Among 12 crystals that contain arsenic, we look for a longitudinal speed of sound of 4.15 km/s, within 0.08 km/s, by computing one candidate at a time with MACE-MPA-0+D3(BJ) in MACE 0.3.16. The table below gives the volume per atom of every candidate from earlier calculations.

| candidate | structure | volume per atom (Å³) |
|---|---|---|
| AlGaIn3As5 | R3m | 26.25 |
| Al3Ga3Sb2As3P | P31m | 24.07 |
| Zn4Si3GeAs8 | P-4 | 21.78 |
| Al4Ga2As3P3 | Pm | 21.44 |
| Ga3AsP2 | I-4m2 | 21.09 |
| Al4GaAs5 | Imm2 | 22.80 |
| ZnSnAsP | Cc | 23.85 |
| Y4As2S3 | P-6m2 | 24.98 |
| Al4AsP3 | P-43m | 20.73 |
| Ga3SbAs2 | Pm | 24.67 |
| Na3AsS4 | I-43m | 20.74 |
| AlGa3SbAs3 | R3m | 24.16 |

The choice of candidates follows a trend seen in earlier results for crystals that contain arsenic. In these, a larger volume per atom usually comes with a lower longitudinal speed of sound. The search begins with Al3Ga3Sb2As3P, which yields 5.15 km/s. This is too high, so we turn to a crystal with a larger volume per atom: AlGaIn3As5, with a volume per atom of 26.25 Å³, gives 4.22 km/s. The crystal thus meets the target of 4.15 km/s, and no further candidate is needed.